Using SevenNet-l3i5 in SevenNet, we searched for the biaxial strain in the (0001) plane at which the maximum zone-centre phonon frequency without LO shift of GaInN2 (P3m1) equalled 613.5 cm⁻¹ within 0.9 cm⁻¹. Runs could be carried out only at -2, -1, 0, +1 and +2 %, so the search was restricted to these settings.

Starting at 0 %, we found 608.3 cm⁻¹. Too low, but one run alone did not reveal which way to move. A run at -2 % followed and gave 618.2 cm⁻¹. Treating the last two results as lying on a straight line gave an estimate of about -1.1 %, so the next run was made at -1 %, yielding 613.2 cm⁻¹. With the result inside the tolerance around the target of 613.5 cm⁻¹, the search finished after three runs.